The aim is a lattice parameter c of 5.49 Å for ZrPbSeO2 (P4/mmm), within 0.02 Å, and the setting to vary is the pressure. Each run is a PBE calculation in VASP. The runs I have available cover 0, 3, 6 and 12 GPa and nothing in between.

Starting at 0 GPa, I find 5.53 Å. The current result is too high. I use the fact that pressure usually shortens the lattice parameters, so 6 GPa is the natural next step. It gives 5.35 Å. Since the results at 0 GPa and 6 GPa bracket the target, the next run is at 3 GPa, between them. This gives 5.43 Å. I end the search without a match. Settings 0 GPa and 3 GPa bracket 5.49 Å, yet both miss it by more than the tolerance. I report 0 GPa, the closer one, with 5.53 Å, and note that linear interpolation puts the target near 1.2 GPa.